The target is a maximum gap near the Fermi level of 0.409 eV, within 0.100 eV, and the candidates are 11 point defects in crystals that contain silicon. Calculations with PBEsol in VASP 6.6.1 are run for one candidate after another. Previous calculations have determined the distance to the site's neighbours of each candidate. These values are collected in the table below.

| candidate | crystal structure | defect | mean distance to neighbours (Å) |
|---|---|---|---|
| MgZnSi2O6 | R3 | Bi-doped, cell of 40 atoms | 2.330 |
| HfSiGeSnO8 | Imm2 | Sb-doped, cell of 48 atoms | 2.076 |
| Si3GeO8 | Immm | Ga-doped, cell of 36 atoms | 1.924 |
| Zn2SiSnN4 | Pc | 12.5% Al | 1.914 |
| Si3N4 | I-43d | B-doped, cell of 28 atoms | 1.602 |
| Si9Ge | R3m | Sb-doped, cell of 40 atoms | 2.561 |
| Hf2Si3C5 | P3m1 | Zr-doped, cell of 40 atoms | 2.113 |
| TiSiO4 | P2/c | 4.17% N | 1.915 |
| Si | diamond | Sb-doped, cell of 32 atoms | 2.570 |
| Si2GeSnO8 | Pm | In-doped, cell of 48 atoms | 2.088 |
| YScSi2O7 | C2 | 4.76% N | 1.707 |

Earlier results for point defects in crystals that contain silicon show that those with a larger distance to the site's neighbours mostly have a smaller maximum gap near the Fermi level. The next candidate is chosen with this in mind.

1. The first crystal to be calculated is TiSiO4 with 4.17% N, and the result is 1.437 eV.
2. Since the value is too high, a candidate with a larger distance to the site's neighbours is chosen next. This is Zr-doped Hf2Si3C5, whose distance to the site's neighbours is 2.113 Å, and its result is 1.072 eV.
3. By a straight line through the two latest results, the target lies near a distance to the site's neighbours of 2.473 Å. So next is Sb-doped Si9Ge, at 2.561 Å: 0.356 eV.

With this result inside the tolerance, the crystal is identified, and the workflow stops after three runs.